Goal: a bulk modulus of 155.47 GPa, within 7.00 GPa, among 10 crystals that contain germanium. Method: SevenNet-0 in SevenNet 0.13.0, applied to one candidate after another.

For each candidate, earlier calculations provide the mean nearest-neighbour distance. These values are collected below.

| candidate | structure | mean nearest-neighbour distance (Å) |
|---|---|---|
| Ca6Ge2SO | Fm-3m | 2.6246 |
| Hf3Fe3Ge2Pb | P-62m | 2.5687 |
| Si3Ge2SnN8 | C2 | 1.7821 |
| La2SiGe | Amm2 | 2.8934 |
| Mg2TiGeO6 | R3 | 1.9525 |
| Ba3GeO | Pm-3m | 2.9631 |
| Zr3GeO8 | R-3m | 2.1332 |
| Pt3IrSi3Ge | Pm | 2.4457 |
| ZrSiGeSnO8 | Pm | 1.9194 |
| Si4GeSnN8 | Pm | 1.7720 |

Earlier results for crystals that contain germanium show a trend. Those with a larger mean nearest-neighbour distance mostly have a lower bulk modulus. We use this to guide the choice.

Starting with Si4GeSnN8, we obtain 175.65 GPa. Too high. The next choice is ZrSiGeSnO8, whose mean nearest-neighbour distance is larger, at 1.9194 Å. Its result is 212.00 GPa. This goes against the rule of thumb: ZrSiGeSnO8 lies further from the target. The mean nearest-neighbour distance alone does not decide the outcome. We go on. We are above the target. We pick a crystal with a larger mean nearest-neighbour distance. That is Zr3GeO8, with 2.1332 Å, and it gives 210.34 GPa. We are above the target. We pick a crystal with a larger mean nearest-neighbour distance. That is Pt3IrSi3Ge, with 2.4457 Å, and it gives 152.89 GPa. With 152.89 GPa, Pt3IrSi3Ge reaches the target of 155.47 GPa. The search ends after four runs.